The goal is a crystal with a minimum direct gap of 3.1 eV, within 0.1 eV, from a pool of 13 crystals of two elements. Calculations with SCAN, run in VASP 6.6.1, check the candidates one by one. The atomic positions and cell shapes were taken from rev-vdW-DF2 relaxations done beforehand.

For each candidate, the table below gives its mean atomic mass, which is known beforehand.

| candidate | mean atomic mass (u) |
|---|---|
| WTe2 (P6_3/mmc) | 146.35 |
| BrF3 (Cmc2_1) | 34.22 |
| IF3 (Cmc2_1) | 45.97 |
| BN (P6_3/mmc) | 12.41 |
| WSe2 (R3m) | 113.93 |
| MoO3 (Pnma) | 35.99 |
| MoTe2 (R3m) | 117.05 |
| FeTe2 (Pnnm) | 103.68 |
| ClF3 (Cmc2_1) | 23.11 |
| PbO (Pmn2_1) | 111.60 |
| SnSe (Pnma) | 98.84 |
| WSe2 (P6_3/mmc) | 113.93 |
| WTe2 (R3m) | 146.35 |

Earlier results for crystals of two elements show that those with a higher mean atomic mass mostly have a smaller minimum direct gap. This guides the choice of the next candidate.

The first candidate is WTe2 (P6_3/mmc), with a minimum direct gap of 1.1 eV. The result is too low. Aiming higher, we pick a candidate with a lower mean atomic mass, namely IF3 with 45.97 u, and obtain 2.2 eV. The value falls short, which calls for a lower mean atomic mass. Next comes BN, with 12.41 u, and it yields 4.0 eV. If the last two results are joined by a straight line, the target falls at a mean atomic mass of roughly 29.19 u. Of the remaining crystals, BrF3 (34.22 u) is nearest, and it yields 2.6 eV. The last two results, taken along a straight line, suggest a mean atomic mass of about 26.43 u. Among the remaining candidates, ClF3 with 23.11 u lies closest. Its result is 3.1 eV. This crystal meets the target, and the search stops here.